We search for the strain along [1-100] under uniaxial stress that brings the density of BaHfAl6Ni4 (P6/mmm) to 6.119 g/cm³, with a tolerance of 0.004 g/cm³. Each run uses MACE-MPA-0 in MACE. The choice of settings is limited to -3, -2, -1 and 0 %.

At 0 %, the first calculation yields 6.061 g/cm³. The value so far is too low. Since stretching a crystal usually lowers its density, the next run uses −1 %. It gives 6.085 g/cm³.

The last two runs define a line that meets the target near −2.4 %. Running at −2 %, the nearest setting, gives 6.116 g/cm³. This meets the target of 6.119 g/cm³ within the tolerance, and the search stops.